Selection by formation energy from crystals of space group I-4m2

Which of 12 crystals of space group I-4m2 has a formation energy of -3.26 eV/atom, within 0.10 eV/atom? Formation energy is calculated for one candidate at a time with LDA in GPAW.

For each candidate, the volume per atom from earlier calculations is listed below.

\begin{tabular}{lr}
\hline
candidate & volume per atom (Å³) \\
\hline
HfGeO4 & 12.0 \\
LaTaSiGeO8 & 12.0 \\
Al3As2P & 21.6 \\
Ga2InSb3 & 29.5 \\
NbWO4 & 10.7 \\
GeSb2Te4 & 29.8 \\
TiGeO4 & 10.8 \\
YTaSi2O8 & 10.7 \\
ScTaSi2O8 & 10.1 \\
GaB2P3 & 13.9 \\
ZrGeO4 & 12.1 \\
GaGeSbS4 & 19.8 \\
\hline
\end{tabular}

The choice of the next candidate follows a trend seen in earlier results for crystals of space group I-4m2: a larger volume per atom mostly comes with a higher formation energy.

1. Al3As2P is calculated first. Result: -0.51 eV/atom.
2. This is too high, so a crystal with a smaller volume per atom is next: ScTaSi2O8, with 10.1 Å³. It gives -3.31 eV/atom.

This crystal is the one that was looked for.